Searching films with (001) faces that contain silver for a wanted surface energy

The task is to find, among 8 films with (001) faces that contain silver, a crystal whose surface energy is 2.458 J/m² to within 0.090 J/m². The surface energy is computed with PBEsol in Quantum ESPRESSO 7.5, one crystal after another. The mean nearest-neighbour distance of every candidate is already known from previous calculations. The values are collected here:

```
candidate    crystal structure    film  mean nearest-neighbour distance (Å)
AgW2(001)                 Fmmm   6.9 Å                                2.694
Al3Ag(001)                C2/m  14.4 Å                                2.741
AgCl(001)            rock salt  10.9 Å                                2.693
Ag(001)                    fcc  10.3 Å                                2.844
Zr2Ag(001)              I4/mmm  18.2 Å                                2.968
Ag2CO3(001)             P2_1/m   9.8 Å                                1.565
AgReO4(001)             I4_1/a   8.5 Å                                1.859
CaZnAg(001)               C2/m  15.9 Å                                2.760
```

Earlier results for films with (001) faces that contain silver show that those with a larger mean nearest-neighbour distance mostly have a higher surface energy. We use this to decide which candidate to try next. We start with Ag2CO3(001) and obtain 0.347 J/m². As the value falls short of the target, the next candidate is chosen with a larger mean nearest-neighbour distance. This is AgCl(001) (2.693 Å), which yields 0.197 J/m². For AgCl(001) the rule of thumb fails, since its result lies further from the target. Other factors besides the mean nearest-neighbour distance matter, and the search continues. With the value too low, the next choice is Zr2Ag(001), which has a larger mean nearest-neighbour distance of 2.968 Å and gives 2.444 J/m². We have found the crystal we were looking for, after three runs.